The task is to find, among 12 films with (11-20) faces, one with a surface energy of 1.15 J/m², within 0.10 J/m². Candidates are calculated one by one with PBEsol in the unnamed code.

The table lists the mean nearest-neighbour distance of each candidate from earlier calculations.

\begin{tabular}{lrrr}
\hline
candidate & crystal structure & film & mean nearest-neighbour distance (Å) \\
\hline
WN2(11-20) & P-6m2 & 7.2 Å & 1.5858 \\
Zr2TaSiC4(11-20) & P3m1 & 6.8 Å & 1.9911 \\
Zn2BeTeSe2(11-20) & P3m1 & 6.0 Å & 2.3150 \\
Hg5Te2Se2S(11-20) & R3m & 6.6 Å & 2.6239 \\
Ga2AsN(11-20) & P3m1 & 5.4 Å & 2.0924 \\
GeSnTe2(11-20) & R3m & 8.6 Å & 2.8499 \\
AlBN2(11-20) & R3m & 8.5 Å & 1.5935 \\
Gd2O3(11-20) & P-3m1 & 3.7 Å & 2.1322 \\
Ti2VCN2(11-20) & P3m1 & 8.9 Å & 1.9924 \\
Ba2Ag2BiP(11-20) & P-6m2 & 7.1 Å & 2.8201 \\
TaPbSe2(11-20) & P-6m2 & 8.5 Å & 2.6380 \\
TiTaC(11-20) & P3m1 & 6.1 Å & 2.0616 \\
\hline
\end{tabular}

The choice is guided by earlier results. For films with (11-20) faces, a larger mean nearest-neighbour distance mostly means a lower surface energy.

Hg5Te2Se2S(11-20) is calculated first and gives 0.19 J/m². The value falls short. A smaller mean nearest-neighbour distance should help, so Zn2BeTeSe2(11-20) (2.3150 Å) is next. It gives 0.46 J/m². This is too low. The next candidate should have a smaller mean nearest-neighbour distance. TiTaC(11-20), at 2.0616 Å, gives 3.32 J/m². A straight line through the last two results puts the target at a mean nearest-neighbour distance of about 2.2539 Å. Of the remaining candidates, Gd2O3(11-20) comes nearest, at 2.1322 Å. It gives 1.16 J/m². This crystal is the one we were looking for. The search ends after four runs.